**Finding the strain along [0001] under uniaxial stress that gives Al3Ga2As2P3 (R3m) the right minimum direct gap**

To settle which strain along [0001] under uniaxial stress yields a minimum direct gap of 1.096 eV for Al3Ga2As2P3 (R3m), within 0.005 eV, a series of PBE calculations was run in VASP. Because runs can only be performed at 0, +0.75, +1.5 and +2.25 %, the question comes down to choosing among these settings.

The search begins at +0.75 %, where the result is 1.175 eV. That is too high, but a single run does not reveal which way to go, so a second run follows at 0 %. It gives 1.197 eV.

The result moved the wrong way, and a run on the other side at +1.5 % gives 1.142 eV. Fitting a straight line to the last two points puts the target near +2.75 %. At +2.25 %, the nearest setting available, the result is 1.099 eV. The result of 1.099 eV at +2.25 % lies within the tolerance, so the search stops here.